## Searching films that contain aluminium for a given electron affinity

Question: which of 13 films that contain aluminium has an electron affinity of 4.01 eV, within 0.06 eV? We calculate the electron affinity with PBEsol+D3(BJ) in GPAW 26.7.0, one candidate at a time. Before these calculations, the structures had been relaxed with PBE.

For every candidate, the band gap is available from earlier calculations. They are listed below.

```
candidate	crystal structure	film	band gap (eV)
Al2SbAs(11-20)	R3m	8.5 Å	0.9
Al2CO(010)	Ima2	7.8 Å	0.5
Al4GaP5(100)	I-4	13.1 Å	0.8
Al2Ga3As3P2(100)	Imm2	6.0 Å	0.4
Al2InAs3(010)	Imm2	12.4 Å	0.8
AlP(11-20)	wurtzite	11.7 Å	1.8
AlGa2As3(010)	Imm2	12.2 Å	0.9
AlIn2As2P(010)	Cm	4.2 Å	1.8
CaAl2Ge2(11-20)	P-3m1	4.2 Å	0.8
Li2AlGaO4(010)	C2/m	7.2 Å	2.5
GaAlN2(11-20)	P3m1	7.9 Å	2.1
AlH3(11-20)	R-3c	11.2 Å	1.6
AlN(10-10)	wurtzite	5.4 Å	2.6
```

Among films that contain aluminium, a larger band gap has mostly gone with a smaller electron affinity in earlier results, so the search uses that. We start with GaAlN2(11-20), which gives 3.69 eV. Too low. So next a crystal with a smaller band gap: AlH3(11-20), whose band gap is 1.6 eV. It gives 4.88 eV. Too high. So next a crystal with a larger band gap: AlP(11-20), whose band gap is 1.8 eV. It gives 3.99 eV. That matches the target of 4.01 eV, so this crystal is the one, found after three runs.